Adjusting biaxial strain in the (0001) plane to reach a set band gap for VSnS4 (P3m1)

Calculations with HSE06 in VASP are used to find the biaxial strain in the (0001) plane at which the band gap of VSnS4 (P3m1) equals 0.37 eV to within 0.01 eV. Relaxation of the structures had been done separately with PBE+D3(BJ). No settings other than -2.25, -1.5, -0.75 and 0 % can be run.

A first run at -2.25 % gives a value of 0.57 eV. Setting -0.75 % was chosen next. The first run, at the end of the available range, had given a value above the target, which leaves only settings on one side. The run with -0.75 % gives 0.37 eV. This is within tolerance of the target, and the search ends.